Selecting crystals of space group Fd-3m by band gap

For 12 crystals of space group Fd-3m, the question is which one has a band gap of 1.3 eV within 0.2 eV. Runs use GLLB-SC with GPAW, one crystal at a time. All crystal structures are those relaxed with r2SCAN before the present runs.

Each candidate with its known mean atomic mass:

| candidate | mean atomic mass (u) |
|---|---|
| CsGaO2 | 58.66 |
| Si3N4 | 20.04 |
| GeSnTe2 | 111.63 |
| TiO2 | 26.62 |
| Y2Hf2O7 | 58.80 |
| SnO2 | 50.24 |
| Sn3N4 | 58.88 |
| Ge3N4 | 39.13 |
| SiO2 | 20.03 |
| GeO2 | 34.88 |
| In2Ge2O7 | 44.26 |
| TaAgO3 | 67.36 |

The candidates are crystals of space group Fd-3m. Earlier results for crystals of space group Fd-3m indicate that a higher mean atomic mass mostly comes with a smaller band gap, and this guides which candidate is tried.

A first calculation for SnO2 yields 4.6 eV.

This is too high, so a crystal with a higher mean atomic mass is next: Sn3N4, with 58.88 u. It gives 1.4 eV.

With this result the crystal meets the target of 1.3 eV, after two runs in all.